### Locating a desired minimum direct gap among crystals that contain gallium

To find a crystal among 14 crystals that contain gallium with a minimum direct gap of 1.63 eV to within 0.10 eV, sequential PBE+D3(BJ) calculations were carried out in GPAW. The geometries were taken from an earlier relaxation with PBEsol.

The following table contains the mean atomic mass of all candidates, which was known in advance.

```
candidate          mean atomic mass (u)
AlGa2As2P (P3m1)                   57.9
AlGaIn2S6 (Cm)                     51.9
AlGaSe3 (Cm)                       66.7
MgAl3GaCdO8 (R3m)                  29.7
Ga5InN6 (Cm)                       45.6
AlGaS3 (Cm)                        38.6
AlGaO3 (Cm)                        28.9
GaInO3 (I4/mcm)                    46.5
GaIn3O6 (Pm)                       51.0
Al7Ga2As6P3 (Cm)                   48.4
Ga3InAs2P2 (Cm)                    67.0
Ga2AsP (I-42d)                     61.3
AlGaO3 (R3c)                       28.9
Ga2CdSe4 (I-4)                     81.1
```

Previous results on crystals that contain gallium showed the mean atomic mass and the minimum direct gap mostly moving in opposite directions, those with a higher mean atomic mass having a smaller minimum direct gap. This guided the search.

First, 1.74 eV was obtained for Al7Ga2As6P3. This result was too high, so a crystal with a higher mean atomic mass was taken next: AlGaIn2S6, with 51.9 u, gave 1.66 eV. This crystal was accordingly the one sought, and no further candidates were examined after two runs.